Find the pressure for which the band gap of Sr2TiSnO6 (Pmm2) is 2.55 eV, to within 0.01 eV. The band gap comes from r2SCAN+D3(BJ)-ATM calculations in the unnamed plane-wave code. The available settings are 0, 2.5, 5 and 7.5 GPa. There are no runs at any other setting.

Starting point: 2.5 GPa, which gives 2.62 eV.

Too high, and one run alone gives no direction. At 7.5 GPa the result is 2.55 eV.

That is within the tolerance, so the search stops here.